The aim is to find the biaxial strain in the (010) plane at which the maximum zone-centre phonon frequency without LO shift of TiW (Cmmm) reaches 270.89 cm⁻¹, to within 2.00 cm⁻¹. This is determined from calculations with EAM in LAMMPS 22 Jul 2025. Runs can be carried out at -0.8, 0, +0.8 and +1.6 %, and nowhere in between.

The search begins at +1.6 %, which gives 264.78 cm⁻¹.

With the first result too low at an end of the range, only one side of the settings was left to try. Setting 0 % came next and yielded 284.69 cm⁻¹.

A linear estimate from the last two runs puts the target at roughly +1.11 %. The closest setting available is +0.8 %, and it gives 274.28 cm⁻¹.

No setting meets the tolerance. The target of 270.89 cm⁻¹ lies between the results for the neighbouring settings +0.8 % and +1.6 %, but neither is close enough. The nearer is +0.8 %, with 274.28 cm⁻¹, and a straight line between the two results reaches the target at about +1.09 %.